Question: which of the 12 crystals with the Heusler structure has an elastic constant C12 of 160 GPa, within 6 GPa? The elastic constant C12 is calculated with PET-OMat-S in UPET, one candidate at a time.

The table lists the mean nearest-neighbour distance of each candidate as obtained in earlier calculations.

| candidate | mean nearest-neighbour distance (Å) |
|---|---|
| TiCo2Sn | 2.63 |
| MgZnNi2 | 2.55 |
| V2ReW | 2.65 |
| Ni2CuAg | 2.55 |
| TiMnCo2 | 2.53 |
| LiSnPb2 | 3.30 |
| Mn2ReSi | 2.49 |
| TiMnRh2 | 2.66 |
| Ni2CuSn | 2.59 |
| MnCo2Ge | 2.48 |
| TiAl2Ag | 2.77 |
| Ni2RuGe | 2.53 |

The choice is guided by earlier results for crystals with the Heusler structure, in which those with a larger mean nearest-neighbour distance mostly have a lower elastic constant C12.

First candidate: V2ReW, with an elastic constant C12 of 175 GPa. Too high. Next candidate, larger in mean nearest-neighbour distance: TiMnRh2 (2.66 Å), with 160 GPa. This crystal is the one sought, and the search ends.